The target is an effective electron mass of 0.58 mₑ, with a tolerance of 0.02 mₑ. We compute candidates from 9 crystals that contain selenium one after the other, using LDA in Quantum ESPRESSO. Before these calculations, we relax the crystal structures with PBEsol. Earlier calculations give the band gap for every candidate, as the following table shows.

\begin{tabular}{lrr}
\hline
candidate & structure & band gap (eV) \\
\hline
KLaSe2 & R-3m & 2.11 \\
NaLaSe2 & R-3m & 2.01 \\
CdSe2O5 & C2/c & 2.96 \\
Be5CdSe6 & P3m1 & 1.34 \\
AlGaCu2Se4 & I-4 & 0.41 \\
Zn4SeS3 & Pm & 1.64 \\
MgHgSe2 & P-4m2 & 0.42 \\
Cd4SeS3 & Pm & 0.67 \\
RbLaSe2 & R-3m & 2.10 \\
\hline
\end{tabular}

The choice follows a trend seen in earlier results for crystals that contain selenium. Those with a larger band gap mostly also have a larger effective electron mass.

1. We begin with Zn4SeS3 and find 0.15 mₑ.
2. Too low. Next comes KLaSe2, with a larger band gap of 2.11 eV. We obtain 0.59 mₑ.

With its value inside the tolerance around the target of 0.58 mₑ, this crystal completes the search after two runs.